Target: a density of 5.00 g/cm³ for Zr2InS3 (P-3m1), with a tolerance of 0.01 g/cm³. The setting to vary is the biaxial strain in the (10-10) plane, and the calculations use PBE in Quantum ESPRESSO. Only the settings -0.8, 0, +0.8 and +1.6 % are available, so the search is limited to these values.

We start at 0 % and get 4.94 g/cm³.

The value so far is too low. Since stretching a crystal usually lowers its density, we move to −0.8 %, which gives 4.99 g/cm³.

That result is close enough to the target of 5.00 g/cm³, and we stop after two runs.